This section identifies a crystal among 10 crystals of two elements whose density equals 3.830 g/cm³ within 0.400 g/cm³. Each candidate is calculated in turn with PBEsol in GPAW. The candidates and their known mean atomic mass are as follows.

| candidate | structure | mean atomic mass (u) |
|---|---|---|
| BaPd2 | cubic Laves | 116.7 |
| V3Bi2 | R-3m | 114.2 |
| Rh3Mo2 | P-3m1 | 100.1 |
| CaH2 | rutile | 14.0 |
| WC | wurtzite | 97.9 |
| CsI3 | Pnma | 128.4 |
| AlH3 | R-3c | 7.5 |
| PtSi | NiAs type | 111.6 |
| SiGe | I2_12_12_1 | 50.4 |
| GeH4 | Cmcm | 15.3 |

Earlier results for crystals of two elements show that those with a higher mean atomic mass mostly have a higher density, and this guides the choice of candidates. Our first calculation, for BaPd2, gives 9.301 g/cm³. The result lies above the target, which points to WC with its lower mean atomic mass of 97.9 u. It yields 13.165 g/cm³. With WC, the value moves the wrong way, which shows that factors besides the mean atomic mass matter. We proceed with further candidates. A lower mean atomic mass should lower the result, so we calculate CaH2, with 14.0 u, and find 1.536 g/cm³. This is too low, so we turn to a crystal with a higher mean atomic mass: SiGe, with a mean atomic mass of 50.4 u, gives 3.900 g/cm³. The value matches the target of 3.830 g/cm³ within the tolerance, so this crystal ends the search after four runs.